Target: a mean nearest-neighbour distance of 2.4591 Å for Ga3AlAs4 (P3m1), tolerance 0.0030 Å. Variable: pressure. Calculations: GFN1-xTB in tblite. Only the settings 0, 1, 2, 3 and 4 GPa can be run.

At 1 GPa, the first result is 2.4537 Å.

Pressure usually brings the atoms closer together. With the value too low, this points to 0 GPa as the next setting. Result: 2.4670 Å. The results for the adjacent settings 0 GPa and 1 GPa enclose 2.4591 Å, yet each lies outside the tolerance. The closest result belongs to 1 GPa and amounts to 2.4537 Å. Joining the two results by a straight line gives an estimate of about 0.6 GPa for the target.